This search goes through 12 crystals that contain nitrogen looking for a band gap of 4.75 eV (tolerance 0.20 eV). Each candidate is calculated on its own, using r2SCAN in VASP. The table below gives the volume per atom of each candidate, taken from earlier calculations.

| candidate | structure | volume per atom (Å³) |
|---|---|---|
| GaN | P3m1 | 13.5 |
| Y3AlN4 | Pm | 15.7 |
| Si3N4 | P6_3/m | 10.4 |
| Mg3MoN4 | Pmn2_1 | 12.8 |
| ScAl3N4 | P1 | 11.2 |
| BN | Cmm2 | 5.9 |
| LaYN2 | P3m1 | 19.7 |
| MgIn2N2 | R-3m | 14.6 |
| GdN | I4mm | 15.4 |
| W2N3 | Cm | 10.9 |
| BN | Fmm2 | 9.5 |
| Si3N4 | I-43d | 9.6 |

Earlier work on crystals that contain nitrogen suggests a rule of thumb: where the volume per atom is larger, the band gap is mostly smaller. We follow it here.

Run 1 is LaYN2, and the band gap comes out as 2.19 eV. That falls short. Trying a smaller volume per atom with GdN (15.4 Å³) gives 0.00 eV. Not what the rule of thumb predicted: GdN is further off. Volume per atom isn't everything here. On to the next. Since the value lies below the target, we turn to BN (Cmm2), whose volume per atom is smaller at 5.9 Å³. It gives 4.84 eV. This is the crystal we were looking for, found after three runs.